**Selecting one of the crystals that contain silicon by its mean nearest-neighbour distance**

The task: find, among 14 crystals that contain silicon, one with a mean nearest-neighbour distance of 1.914 Å, to within 0.030 Å. Each candidate is calculated separately with PET-OMAD-S in UPET. We already have the mean atomic mass for all candidates. They are listed here.

```
candidate	structure	mean atomic mass (u)
TiTa5Si3C3	Cm	89.41
YNbBe2SiGe	P-3m1	50.09
ZnSiSb2	I-42d	84.25
Si5Sn2C	R3m	48.73
ZrSi5Ge5C	Cm	50.57
Zr4HfTi2NbSi8	Pm	59.79
SiSnC	Cm	52.94
TiSi3O8	C2/m	21.68
BaSrCaMgSi2O8	P3m1	33.82
SiSnC2	P6_3mc	42.70
Zr5HfTi4Si6	Amm2	62.16
NbSi2	P6_222	49.69
TiTaSi4	P2_1/m	56.86
MoSiC2	R3m	37.01
```

Among crystals that contain silicon, earlier results link mean atomic mass and mean nearest-neighbour distance: those with a higher mean atomic mass mostly have a larger mean nearest-neighbour distance. This helps us pick. We calculate YNbBe2SiGe first. It gives 2.378 Å. This is too high. So the next crystal should have a lower mean atomic mass. We take BaSrCaMgSi2O8, with mean atomic mass 33.82 u. It gives 1.836 Å. A straight line through the last two results reaches the target at a mean atomic mass near 36.16 u. The closest candidate still left is MoSiC2 (37.01 u), which gives 1.921 Å. This crystal meets the target of 1.914 Å. The search ends after three runs.